### Target maximum zone-centre phonon frequency without LO shift among crystals that contain indium

Among 12 crystals that contain indium, we search for one with a maximum zone-centre phonon frequency without LO shift of 302.1 cm⁻¹, within 20.0 cm⁻¹. Candidates are calculated one at a time with PBE in Quantum ESPRESSO.

For all candidates, the mean atomic mass is known beforehand:

```
candidate	structure	mean atomic mass (u)
InAlSb2	R3m	96.3
InBSbAs	Pmm2	80.6
AlInHgO4	R3m	58.1
InHg	R-3m	157.7
LuInN2	P4/mmm	79.5
InAlN2	R3m	42.5
ZnIn2Se4	I-4	87.3
GaInAs2	P3m1	83.6
InBi	P4/nmm	161.9
AlInS3	R3c	47.6
In4AsN3	P-43m	72.0
ScAlInN3	P-3m1	38.1
```

For crystals that contain indium, earlier results show that a higher mean atomic mass mostly goes with a lower maximum zone-centre phonon frequency without LO shift, and the choice of candidates follows this. We start with InBi, which gives 116.1 cm⁻¹. This is too low, so a crystal with a lower mean atomic mass is next: InAlSb2, at 96.3 u. It gives 298.4 cm⁻¹. This lies within tolerance, so this crystal is the one sought.